Target: band gap of CaF2 (fluorite) equal to 8.65 eV (tolerance 0.10 eV). Varied: isotropic strain. Method: r2SCAN, the unnamed code. The data set contains runs at -5.95, -5.15, -2.1 and 0 % and at no other settings.

At 0 %, the first calculation yields 8.03 eV.

-2.1 % is run second. The first run used an extreme setting and gave too low a value, which leaves only settings on one side. The value for -2.1 % is 8.42 eV.

Right direction, insufficient step. Next run at -5.95 %: 9.22 eV.

Since the target is bracketed by -5.95 % and -2.1 %, -5.15 % is tried next. It gives 9.04 eV.

Result: no setting within the tolerance. Neighbouring settings -5.15 % and -2.1 % give values on either side of 8.65 eV. The nearer one is -2.1 %, at 8.42 eV. Interpolating linearly, 8.65 eV would be reached at about -3.23 %.